Goal: find which of 14 crystals that contain molybdenum comes to a volume per atom of 10.1 Å³, within 0.2 Å³. I ran OFR2 in VASP 6.6.1, one candidate after another.

This table gives the mean atomic mass of each candidate, known before the search.

```
candidate  structure  mean atomic mass (u)
HfMoSi          Ima2                 100.8
Pt5Mo          P-62m                 178.6
WMo        CsCl type                 139.9
Mo2AsN          Pmm2                  70.2
V2FeMo       Heusler                  63.4
Nb2CrMo3        R-3m                  87.6
Nb7Mo         I4/mmm                  93.3
NbCrMo          Imma                  80.3
VMo7C4          P3m1                  64.2
MoN          WC type                  55.0
Mo2Si          P-62m                  73.3
Mo3Si          Pm-3n                  79.0
Mo3PC2           R32                  57.1
MoB             Cmcm                  53.4
```

Among crystals that contain molybdenum, a higher mean atomic mass has mostly gone with a larger volume per atom in earlier results, so I let that guide which candidate to try.

First candidate: Pt5Mo, with 15.1 Å³.

Above the target, so I went to a lower mean atomic mass. HfMoSi (100.8 u) gives 16.1 Å³.

HfMoSi did not follow the rule of thumb and moved away from the target, so mean atomic mass alone does not decide it. The search goes on. Since the result is above the target, I picked MoB, with a lower mean atomic mass of 53.4 u. Its result is 10.3 Å³.

That is close enough to 10.1 Å³, so the search ends with this crystal.